### Finding the right Young's modulus among crystals that contain oxygen

Looking for a Young's modulus of 274.4 GPa within 5.0 GPa among 9 crystals that contain oxygen, calculating one candidate at a time with PBEsol in the unnamed plane-wave code.

For a start, here is the volume per atom of each candidate from earlier calculations.

```
candidate           volume per atom (Å³)
NbGaO4 (I-4m2)                      12.2
MgZr2O5 (Cmcm)                      13.4
IrRuO4 (P-42_1m)                    10.4
NbAl2SbO8 (Cm)                      11.8
LaTaSiGeO8 (I-4m2)                  12.1
Lu3YO6 (Pm)                         12.7
TaNbV2O10 (P1)                      12.9
BaSnO2 (P4mm)                       17.9
Bi4IBr3O4 (Pm)                      22.3
```

For crystals that contain oxygen, past results show volume per atom and Young's modulus mostly moving in opposite directions: a larger volume per atom, a lower Young's modulus. That steers the search.

Run 1 is MgZr2O5, and the Young's modulus comes out as 158.8 GPa.

Too low, so we chose NbAl2SbO8, with a smaller volume per atom of 11.8 Å³. It gives 198.6 GPa.

That falls short. Trying a smaller volume per atom with IrRuO4 (10.4 Å³) gives 275.5 GPa.

That settles it: this is the crystal we were looking for.